Which of 13 crystals that contain cadmium has a formation energy of −2.229 eV/atom, within 0.090 eV/atom? We answer this by calculating the formation energy of one candidate after another with PBE+U in VASP.

Below, each candidate is listed with its known mean atomic mass.

| candidate | mean atomic mass (u) |
|---|---|
| Gd2CdAu2 (P4/mbm) | 164 |
| Gd2CdP2 (Cmc2_1) | 98 |
| Cd3FeGe2O8 (Pmc2_1) | 48 |
| Eu2Zn11Cd6 (R-3m) | 89 |
| CdCo5O8 (F-43m) | 38 |
| MgV2CdO7 (Ima2) | 32 |
| V3Cd2NiO8 (P-1) | 40 |
| CdFeAgF6 (P321) | 43 |
| Gd6Cd4Ni13 (Im-3m) | 94 |
| Ba3V2CdO9 (P-3m1) | 51 |
| Cd4NiO5 (R-3m) | 59 |
| Cr7CdO12 (Im-3) | 33 |
| Cs4CdNi3F12 (R-3m) | 52 |

The choice of candidates follows a trend from earlier results for crystals that contain cadmium: a higher mean atomic mass mostly comes with a higher formation energy.

We start with Cd4NiO5, which gives −1.296 eV/atom. To lower the result, we select MgV2CdO7, with a lower mean atomic mass of 32 u. Its value is −2.280 eV/atom. It is the crystal that was looked for, and the search ends here.